We searched for the pressure that brought the volume per atom of NbB2 (P6/mmm) to 9.20 Å³, within 0.01 Å³, using SevenNet-0 calculations in SevenNet. Only the settings 0, 2.5, 5 and 10 GPa were accessible to the calculations.

Starting at 0 GPa, the calculation returned 9.36 Å³. The value at that point was too high. Since pressure lowers the volume per atom, the next run used 2.5 GPa, which gave 9.28 Å³. From the last two runs, a linear estimate placed the target near 5.0 GPa. We used the closest available setting, 5 GPa, and obtained 9.20 Å³. With this result inside the tolerance, the search was complete after three runs.